The task is to find, among 10 point defects in crystals that contain ruthenium, a crystal whose substitution energy is 0.282 eV within 0.060 eV. Each candidate is calculated in turn with PET-MAD-S 1.6, using UPET 0.3.1.

The distance to the site's neighbours of every candidate is already known from earlier calculations. The table lists these values.

```
candidate,crystal structure,defect,mean distance to neighbours (Å)
IrRuO4,Cmmm,"Nb-doped, cell of 24 atoms",1.985
NiRuSi4,P4/mmm,"Pd-doped, cell of 24 atoms",2.484
AlRu,CsCl type,"In-doped, cell of 32 atoms",2.752
Al7AgPt5Ru2,Cm,"Ge-doped, cell of 45 atoms",2.847
Rh2Ru5,C2/m,"Ir-doped, cell of 35 atoms",2.689
Ru,hcp,"Mg-doped, cell of 36 atoms",2.710
MgRuSn4,I4/mcm,"Ag-doped, cell of 24 atoms",2.961
ZrRuP,Pnma,"S-doped, cell of 24 atoms",2.625
TiAlRu2,Heusler,"Si-doped, cell of 32 atoms",2.574
Al3Ru4Mo,I4/mmm,"Ir-doped, cell of 32 atoms",2.632
```

Earlier results hold a useful trend for point defects in crystals that contain ruthenium. Their substitution energies mostly rise with their distances to the site's neighbours, so a larger distance to the site's neighbours points to a higher substitution energy, and this guides the choice.

The first candidate is Ir-doped Al3Ru4Mo, with a substitution energy of -0.517 eV. This is too low, so the next candidate has a larger distance to the site's neighbours: In-doped AlRu, at 2.752 Å. It gives 1.028 eV. A straight line through the last two points reaches the target at a distance to the site's neighbours near 2.694 Å. Closest among the rest is Ir-doped Rh2Ru5, with 2.689 Å, giving -0.153 eV. From a straight line through the two latest results, the target lies at a distance to the site's neighbours of roughly 2.712 Å. We take Mg-doped Ru, with 2.710 Å, and obtain 0.298 eV. Its value matches the target of 0.282 eV within the tolerance, so this is the crystal we were looking for.